Aim of this experiment: find, among 13 crystals of three elements, one with a bulk modulus of 257.02 GPa (tolerance 9.00 GPa). Method: r2SCAN in VASP 6.6.1, one candidate after the other. The following table gives, for each candidate, the volume per atom as found in earlier calculations.

```
candidate,structure,volume per atom (Å³)
GaB3Sb4,Amm2,20.7
SnPb3S4,Cmmm,26.2
MgSnN2,R3m,14.1
Al3GaO6,R3,8.8
Al4GaIr5,P4/mmm,13.5
KCdBi,P4/nmm,34.0
TaMoN2,P-6m2,10.5
MgHgO2,R-3m,13.4
ScPtSb,half-Heusler,21.4
InAlN2,P3m1,12.9
Ca3SiN,Pm-3m,22.0
Hf3TaC4,Pm-3m,12.0
Cd3SeS2,Imm2,26.6
```

Among crystals of three elements, a larger volume per atom mostly goes with a lower bulk modulus, as earlier results show. We use this to choose which candidate to calculate. For MgSnN2, the first candidate, the bulk modulus is 128.72 GPa. Since we are below the target, we move to a smaller volume per atom. Al3GaO6, at 8.8 Å³, gives 251.83 GPa. The search is complete: this is the crystal we were after, found after two runs.